Using VASP and PBEsol, the band gap of 10 crystals of space group C2/m is calculated one candidate at a time until a value of 4.650 eV within 0.090 eV is found. Structural relaxation had been carried out separately, with LDA, prior to these calculations.

Values of mean atomic mass, already known, are tabulated for the candidates below.

```
candidate  mean atomic mass (u)
CoGe                      65.78
SiGe2SnO8                 35.00
Al2O3                     20.39
Ge3SnO8                   38.72
Cr5Te8                    98.52
Si3Ge                     39.22
Ni6Pt                     78.18
NbAl6Co                   39.22
Si5Ge                     35.51
NbAl6Mo                   43.84
```

For crystals of space group C2/m, earlier results indicate that the band gap is mostly smaller where the mean atomic mass is higher. Candidates are chosen accordingly.

The band gap of Ni6Pt, taken first, comes out as 0.000 eV. A lower mean atomic mass is sought because the last value is too low. The candidate Al2O3 (20.39 u) is taken and gives 4.696 eV. The target of 4.650 eV is met, so this is the crystal that was looked for.